At what thickness of a film with (100) faces does the minimum direct gap of K2S3 (Cmc2_1) reach 3.161 eV, within 0.020 eV? We answer this with PBE0@PBE calculations in GPAW 26.7.0. Relaxation of the crystal structures had been carried out earlier, with PBEsol. Runs are limited to 3.6, 7.1, 10.7 and 14.3 Å, and no intermediate settings are available.

The first run, at 7.1 Å, gives 3.518 eV. This is too high, and a single run does not show which way to go, so a second run is made at 10.7 Å. It gives 3.247 eV.

Moving further in the same direction, to 14.3 Å, is the next step, since the last one was right but insufficient. It gives 3.163 eV. This agrees with the target of 3.161 eV within the tolerance, and the search ends after three runs.

For reference, every run discussed so far is summarised below, in the order in which it was made.

| thickness (Å) | minimum direct gap (eV) |
|---|---|
| 7.1 | 3.518 |
| 10.7 | 3.247 |
| 14.3 | 3.163 |